The aim is to find the biaxial strain in the (11-20) plane at which MgPbSeS (R3m) has a volume per atom of 23.411 Å³, within 0.030 Å³. The volume per atom is calculated with PBE in VASP 6.6.1. Calculations are available only at -2.4, -1.6, -0.8 and 0 %.

We start at 0 %, which gives 23.855 Å³. So far the value is too high. The next setting, -1.6 %, is chosen on the side indicated by the fact that stretching a crystal usually gives it more volume, and it gives 23.425 Å³. This run is within the tolerance, and the search concludes after two runs.